### Screening crystals that contain zinc for a given band gap

We search 11 crystals that contain zinc for a band gap of 2.0 eV, within 0.1 eV. Each candidate is calculated in turn with PBEsol in GPAW. Earlier calculations give the mean nearest-neighbour distance of each candidate. The table lists these values.

```
candidate,structure,mean nearest-neighbour distance (Å)
Zn4HgTe5,I-4,2.6426
Zn2CdO3,P3m1,1.9922
MgZn2O3,P6_3mc,1.9722
Zn3Pb,Cu3Au type,2.9856
ZnCd3Si2Ge2O12,P1,1.8970
TaZn3,Cu3Au type,2.7354
ZnCdTeSe,P-4m2,2.5784
ZnCd3Cu4Ag4,Pmm2,2.6296
ZnS,P4_2/mnm,2.2950
Zn4Se3S,Cm,2.3821
ZnBe3Se4,P-43m,2.2649
```

Earlier work on crystals that contain zinc shows a trend. A larger mean nearest-neighbour distance mostly comes with a smaller band gap. The next candidate is chosen with this in mind.

First comes Zn2CdO3. Its result is 0.0 eV. This lies below the target. We therefore try ZnCd3Si2Ge2O12, whose mean nearest-neighbour distance is smaller, at 1.8970 Å. Its result is 2.0 eV. This is the crystal that was sought.